Among 11 films with (010) faces, one with an ionisation energy of 7.83 eV is sought. The tolerance is 0.10 eV. Candidates are calculated one after another with PBE in VASP 6.6.1.

Earlier calculations give the band gap for every candidate. They are listed below.

| candidate | crystal structure | film | band gap (eV) |
|---|---|---|---|
| Al5Ga5In5Sb6As9(010) | – | 10 Å, Sb at the surface | 0.28 |
| Si2Ge3Sn(010) | Imm2 | 12.3 Å, H-capped | 0.59 |
| Mg2ZnO3(010) | Immm | 6.4 Å | 2.32 |
| VInO4(010) | P2/c | 5.7 Å | 1.97 |
| CaF2(010) | Pmc2_1 | 16.7 Å | 5.75 |
| AlIn2As2P(010) | Cm | 6.3 Å | 0.61 |
| KScBr4(010) | Cmmm | 5.3 Å | 2.68 |
| Pt3Te4Se2(010) | Cm | 4.0 Å | 0.76 |
| Si3Ge5C2(010) | Cm | 7.3 Å | 0.33 |
| Zn5Te2SeS2(010) | Imm2 | 4.1 Å | 1.66 |
| BiSbO4(010) | Cmmm | 11.2 Å | 0.83 |

The choice of candidates is guided by earlier results. For films with (010) faces, those with a larger band gap mostly have a higher ionisation energy. The first candidate is BiSbO4(010). Its ionisation energy comes out as 5.99 eV. This result is too low. A crystal with a larger band gap is therefore next. This is KScBr4(010), with a band gap of 2.68 eV. It gives 6.55 eV. The target is higher than this. A larger band gap is needed. CaF2(010), with 5.75 eV, yields 7.92 eV. The target of 7.83 eV is reached within the tolerance. This crystal is the answer, found after three runs.